## Screening crystals of space group I4/mmm that contain oxygen for a specified elastic constant C33

This record addresses the following question: which of 8 crystals of space group I4/mmm that contain oxygen has an elastic constant C33 of 153.60 GPa, within 4.00 GPa? The elastic constant C33 is calculated for one candidate at a time with r2SCAN+rVV10 in the unnamed plane-wave code.

For reference, the volumes per atom of the candidates, taken from earlier calculations, are as follows.

```
candidate      volume per atom (Å³)
CsAgO                         26.21
CsAuO                         26.04
Ca4As2O                       22.36
SrO2                          13.71
Ca4Sb2O                       25.23
TaNbAl2Pb4O12                 12.13
Ca4Bi2O                       26.09
Ca4P2O                        21.42
```

Among crystals of space group I4/mmm that contain oxygen, a larger volume per atom has mostly gone with a lower elastic constant C33 in earlier results, and the search uses this as a guide.

Calculated first, Ca4Sb2O has an elastic constant C33 of 99.09 GPa.

This result is too low. A crystal with a smaller volume per atom is therefore next. This is Ca4P2O, with a volume per atom of 21.42 Å³. It gives 134.88 GPa.

Too low, so the search moves to a smaller volume per atom. SrO2, with 13.71 Å³, gives 152.67 GPa.

The search therefore ends with this crystal, having required three runs in total.